At which share of Te replaced by Se does the density of Cd3HgTe3S (R3m) reach 6.208 g/cm³, within 0.007 g/cm³? I answer this with PBEsol calculations in the unnamed code. For this exercise, runs are possible at 0, 33.3, 66.7 and 100 % only.

At 0 %, the first result is 6.245 g/cm³. My first run already used a setting at one end of the range, and its value came out too high. That leaves only settings on one side, so I try 33.3 % next. It gives 6.211 g/cm³. Close enough: the search finishes here, after two runs in total.